Using Quantum ESPRESSO with PBEsol, substitution energy is calculated candidate by candidate to find which of 13 bromine-doped crystals reaches 0.651 eV within 0.080 eV. For each candidate, the change in volume per atom from earlier calculations is shown below.

\begin{tabular}{lrrr}
\hline
candidate & crystal structure & defect & change in volume (\%) \\
\hline
TlCl & Cmcm & Br-doped, cell of 24 atoms & 1.01 \\
TaInS2 & P-6m2 & Br-doped, cell of 36 atoms & 1.52 \\
InMo6Se8 & R-3 & Br-doped, cell of 30 atoms & 0.78 \\
SrCl2 & Pnnm & Br-doped, cell of 24 atoms & 1.35 \\
PdSbSe & P2\_13 & Br-doped, cell of 24 atoms & 1.17 \\
Zn3Hg3Se2S4 & P3m1 & Br-doped, cell of 36 atoms & 1.21 \\
Cd2SeS & R3m & Br-doped, +0.5\% biaxial strain in the (0001) plane, cell of 28 atoms & 1.74 \\
TiWCS & P-6m2 & Br-doped, cell of 32 atoms & 1.76 \\
PdTe2 & CdI2 type & Br-doped, +0.8\% biaxial strain in the (0001) plane, cell of 27 atoms & 0.26 \\
KI & CsCl type & Br-doped, cell of 32 atoms & -1.11 \\
Zn6SeS5 & P3m1 & Br-doped, cell of 48 atoms & 1.68 \\
RuO2 & P4\_2/mnm & Br-doped, cell of 24 atoms & 5.48 \\
KCu4S3 & P4/mmm & Br-doped, cell of 32 atoms & 3.97 \\
\hline
\end{tabular}

Guided by earlier results for bromine-doped crystals, in which a larger change in volume per atom mostly accompanies a higher substitution energy, the search picks candidates accordingly.

The calculation for Br-doped PdSbSe comes first and returns 0.283 eV. Next is Br-doped Zn6SeS5, whose change in volume per atom of 1.68 % is larger. Its result is 1.875 eV. Following a straight line through the last two results points to a change in volume per atom of roughly 1.29 %. The nearest candidate, Br-doped SrCl2 with 1.35 %, gives 0.411 eV. Since the value is too low, Br-doped TaInS2 is tried next, having a larger change in volume per atom of 1.52 %. It yields 0.633 eV. Matching the target of 0.651 eV, this crystal is the one sought, found after four runs.